A target minimum direct gap among crystals of space group R3m

Among 12 crystals of space group R3m, find one with a minimum direct gap of 3.92 eV to within 0.20 eV. Each candidate needs its own TASK calculation in GPAW. Structural relaxation was done first, with PBEsol, not with the method used for the values here. We start from the mean atomic mass, which is known for all candidates:

| candidate | mean atomic mass (u) |
|---|---|
| CdSnSeS | 85.54 |
| GaAlP2 | 39.66 |
| Cd2AsCl | 83.80 |
| ZnBeSe2 | 58.08 |
| MgZnO2 | 30.42 |
| ZnPbSe2 | 107.63 |
| MgZnSe2 | 61.91 |
| Al2O3 | 20.39 |
| ZnCdSe2 | 83.93 |
| ZnPbTe2 | 131.94 |
| NaCNO | 16.25 |
| HfTiPb2O6 | 73.68 |

Among crystals of space group R3m, a higher mean atomic mass mostly goes with a smaller minimum direct gap. We use this to choose the next candidate.

1. We begin with ZnCdSe2. It gives 2.17 eV.
2. The value falls short. We choose ZnBeSe2 next, since its mean atomic mass, 58.08 u, is lower. It gives 3.98 eV.

So this crystal is the one sought. We stop here.